Crystals that contain zirconium: screening by effective electron mass

Candidates are 17 crystals that contain zirconium. Want effective electron mass at 0.41 mₑ, within 0.06 mₑ. r2SCAN in the unnamed plane-wave code, one at a time. Geometry came from an earlier relaxation with PBE, not with the method used here.

Known from earlier runs: the band gap of each candidate. See the table.

| candidate | structure | band gap (eV) |
|---|---|---|
| Zr2HfGeS8 | Pmm2 | 0.42 |
| Zr3HfO8 | P1 | 4.19 |
| Zr2HfSiO8 | Cmmm | 3.02 |
| Sr2ZrHfO6 | P4/mmm | 3.99 |
| SrZrO3 | I4/mcm | 4.17 |
| ZrHfTi2O8 | C222 | 2.57 |
| ZrHf3O8 | P1 | 4.38 |
| ZrHfO4 | Pc | 4.30 |
| Ba4ZrHfPb2O12 | P4/mmm | 0.63 |
| ZrTiN2O | Cc | 1.97 |
| Ba2ZrSnO6 | P4/mmm | 2.67 |
| ZrWO5 | I4mm | 1.80 |
| ZrSi5N8 | I-4 | 3.79 |
| Sr2ZrHfO6 | I4/m | 4.38 |
| Sr2ZrSnO6 | P4/mmm | 3.06 |
| Zr3Hf3N8 | Imm2 | 1.12 |
| Zr2HfSiO8 | Amm2 | 4.09 |

Among crystals that contain zirconium, earlier results link a larger band gap to a larger effective electron mass in most cases. The choice follows this. Started with Sr2ZrHfO6 (I4/m). Got 0.68 mₑ. Over target, so smaller band gap next. Candidate ZrSi5N8, band gap 3.79 eV. Result: 0.43 mₑ. That matches the target of 0.41 mₑ. This is the crystal we looked for.